# Finding the biaxial strain in the (001) plane that gives BaTi2PbO6 (Amm2) a target strain normal to the plane

Goal: a strain normal to the plane of 0.47 % for BaTi2PbO6 (Amm2), within 0.10 %, by varying the biaxial strain in the (001) plane. All runs use PET-OMAD-S+D3(BJ) in UPET. Calculations can be run at -1.5, -0.75, +0.75 and +1.5 % and at no other settings.

Run 1 at +1.5 %: -0.87 %.

The current value is too low. Since a crystal that is stretched in a plane usually gets thinner across it, the next run uses +0.75 %, which gives -0.44 %.

From a straight line through the last two results, the target lies near -0.84 %. At -0.75 %, the closest available setting, the result is 0.50 %.

The tolerance is met, which completes the search after three runs.